Finding the biaxial strain in the (010) plane at which NiRuGe2 (Pmn2_1) reaches a set volume per atom

Problem: at which biaxial strain in the (010) plane does the volume per atom of NiRuGe2 (Pmn2_1) reach 13.681 Å³, within 0.020 Å³? Calculations with PET-OMat-S+D3(BJ) in UPET 0.3.1 answer this. Results can be obtained for -3, -2, -1 and 0 %, and for no other settings.

Starting at 0 %, the result is 14.011 Å³.

Here the value is too high. It is known that stretching a crystal usually gives it more volume, so -2 % is chosen next. The run gives 13.772 Å³.

By a linear estimate from the last two runs, the target lies near -2.8 %. The closest setting available, -3 %, gives 13.674 Å³.

With 13.674 Å³ at -3 %, the target of 13.681 Å³ is met after three runs.